The task is to find which of 11 crystals that contain tin has a formation energy of -0.611 eV/atom, within 0.100 eV/atom. We calculate the formation energy for one candidate at a time with MACE-MPA-0 in MACE 0.3.16. Here are the volumes per atom of the candidates, all from earlier calculations.

```json
[
  {"candidate": "Zr3SnPb2O9", "structure": "P-3m1", "volume per atom (Å³)": 15.0},
  {"candidate": "GeSnPb6C6", "structure": "R3m", "volume per atom (Å³)": 20.1},
  {"candidate": "Si2GeSn3O12", "structure": "P2", "volume per atom (Å³)": 15.0},
  {"candidate": "Si7Ge7SnC", "structure": "R3m", "volume per atom (Å³)": 21.0},
  {"candidate": "CaZrSnPbO6", "structure": "F-43m", "volume per atom (Å³)": 14.2},
  {"candidate": "Cs4TiSnI12", "structure": "R-3m", "volume per atom (Å³)": 47.5},
  {"candidate": "Mg2SiSnN4", "structure": "Ama2", "volume per atom (Å³)": 12.7},
  {"candidate": "ScPtSn2", "structure": "P4/mmm", "volume per atom (Å³)": 20.5},
  {"candidate": "HfSnSe4", "structure": "Cmmm", "volume per atom (Å³)": 27.1},
  {"candidate": "SiGe2SnO8", "structure": "P3", "volume per atom (Å³)": 19.0},
  {"candidate": "Ba2SrHf4SnO12", "structure": "I4/mmm", "volume per atom (Å³)": 14.5}
]
```

For crystals that contain tin, earlier results suggest that the volume per atom and the formation energy rise together: a larger volume per atom mostly means a higher formation energy. The choice of candidate follows this rule. We start with Zr3SnPb2O9, which gives -2.509 eV/atom. Too low. We pick HfSnSe4, whose volume per atom is larger at 27.1 Å³, and obtain -0.665 eV/atom. This is the one we were looking for, found after two runs.